The task is to find, among 11 crystals of space group P3m1 that contain phosphorus, a crystal whose minimum direct gap is 2.262 eV, within 0.040 eV. Each candidate is calculated in turn with revTPSS as implemented in VASP. Relaxation of the crystal structures had been carried out earlier, with PBEsol.

Each candidate's mean atomic mass is available beforehand and is shown below.

<table>
<tr><th>candidate</th><th>mean atomic mass (u)</th></tr>
<tr><td>In2AsP</td><td>83.9</td></tr>
<tr><td>Al2GaP3</td><td>36.1</td></tr>
<tr><td>AlIn2AsP2</td><td>65.6</td></tr>
<tr><td>Ga2BP3</td><td>40.5</td></tr>
<tr><td>AlGaIn4P6</td><td>61.8</td></tr>
<tr><td>Cd2PI</td><td>95.7</td></tr>
<tr><td>NaPTeSe</td><td>65.1</td></tr>
<tr><td>Al2InAsP2</td><td>50.9</td></tr>
<tr><td>AlB2PN2</td><td>17.9</td></tr>
<tr><td>Al3SbAsP</td><td>51.4</td></tr>
<tr><td>In3AsP2</td><td>80.2</td></tr>
</table>

For crystals of space group P3m1 that contain phosphorus, earlier results indicate that the minimum direct gap is mostly smaller when the mean atomic mass is higher. The search makes use of this. A first calculation for AlIn2AsP2 yields 0.834 eV. Because this is too low, the search moves to Al2GaP3, a crystal with a lower mean atomic mass of 36.1 u. Its result is 2.244 eV. This crystal matches the target of 2.262 eV within the tolerance and is the one that was looked for.